Shear modulus across crystals of two elements: locating a target value

The search covers 9 crystals of two elements, looking for a shear modulus of 93.14 GPa with a tolerance of 3.00 GPa. Each candidate is calculated separately with r2SCAN+D3(BJ) in GPAW 26.7.0.

For each candidate, the volume per atom is known from earlier calculations and appears in the following table.

```
candidate     structure  volume per atom (Å³)
Li2S       antifluorite                15.092
SrB6              Pm-3m                10.397
HgSe        zinc blende                29.333
KH            rock salt                21.547
NaF           rock salt                12.004
SnSe2         CdI2 type                26.272
SnBr4             P-43m                36.303
HgTe          rock salt                27.764
CaB6              Pm-3m                10.010
```

Earlier results for crystals of two elements show that those with a larger volume per atom mostly have a lower shear modulus, and this guides the choice of candidates.

The first candidate is SnSe2, with a shear modulus of 20.10 GPa. A value that is too low calls for a smaller volume per atom, so CaB6, whose volume per atom is 10.010 Å³, is calculated next, giving 93.58 GPa. This crystal meets the target of 93.14 GPa, so the search ends after two runs.